**Reaching a target volume per atom in Si3Sn2 (Cm) by varying the biaxial strain in the (001) plane**

At which biaxial strain in the (001) plane does the volume per atom of Si3Sn2 (Cm) come to 25.76 Å³, within 0.06 Å³? This is determined here by calculations with PBEsol, carried out in VASP. Runs can be performed at -2, -1, 0, +1 and +2 %, and at no settings in between.

We start at 0 %, where the calculation yields 25.16 Å³. At this point the result is too low. It is known that stretching a crystal usually gives it more volume. This points the search toward +2 %, where the value is 25.80 Å³. This meets the target of 25.76 Å³ within the tolerance, so the search stops after two runs. If one interpolates between the runs, 25.76 Å³ is obtained exactly at approximately +1.88 %.